Which of 12 crystals of space group P-6m2 has a density of 6.3 g/cm³, within 0.1 g/cm³? We calculate the density with PBEsol in SIESTA, one candidate at a time.

The table below gives the known mean atomic mass of each candidate.

```
candidate,mean atomic mass (u)
KZnAs,60
Ga2CO,42
Al2CO,20
Y2In3Cd3,107
Na6SiO,23
In2CO,64
Na2GaBC2,25
Y2Mg3In3,74
Ru3Mo,100
ScTaS2,73
LaAgO2,70
Al6CoAu,52
```

Earlier results for crystals of space group P-6m2 link the two properties: a higher mean atomic mass mostly comes with a higher density. This holds for crystals of space group P-6m2, and we use it to guide the choice.

Our first calculation is for Na2GaBC2. It gives 3.3 g/cm³. That is too low. So next we pick a crystal with a higher mean atomic mass: KZnAs, at 60 u. It gives 3.9 g/cm³. The result is too low. We move to a higher mean atomic mass and take ScTaS2 (73 u). It gives 6.2 g/cm³. The search is over after three runs: this crystal is the one we were looking for.